Determination of the pressure that sets the volume per atom of Al2O3 (R-3c)

This search looks for the pressure that gives Al2O3 (R-3c) a volume per atom of 7.88 Å³, allowing 0.03 Å³. All runs are done in UPET 0.3.1 with PET-MAD-S 1.6+D3(BJ). The settings at which a run can be performed are 0, 5, 10, 15 and 20 GPa, and no intermediate values are available.

The first run, at 0 GPa, gives 8.44 Å³. With the result too high, the search turns to the side indicated by physics: pressure lowers the volume per atom. Accordingly, 5 GPa is run next and returns 8.27 Å³.

A straight line through the last two runs reaches the target at about 16.5 GPa. The nearest available setting is 15 GPa, which gives 7.99 Å³. By a linear estimate through the last two points, the target lies at about 18.9 GPa. The next run uses 20 GPa and yields 7.86 Å³. The result matches 7.88 Å³ within the tolerance. The search ends here.